At what strain along the line at right angles to a shortest lattice vector under uniaxial stress does the work function of C (single layer) reach 4.443 eV, within 0.008 eV? Calculations with PBE in CP2K answer this. No setting other than -2, -1, 0, +1 and +2 % is open for a run.

The first calculation is done at 0 %. It gives 4.412 eV. The value is below the target. A second run at -2 % is needed to find the direction. It gives 4.332 eV.

A straight line through the last two runs reaches the target at about +0.8 %. The nearest available setting is +1 %. It gives 4.447 eV. This lies close enough to the target of 4.443 eV. The search stops after three runs.

The table below lists every run in chronological order.

| strain (%) | work function (eV) |
|---|---|
| 0 | 4.412 |
| -2 | 4.332 |
| 1 | 4.447 |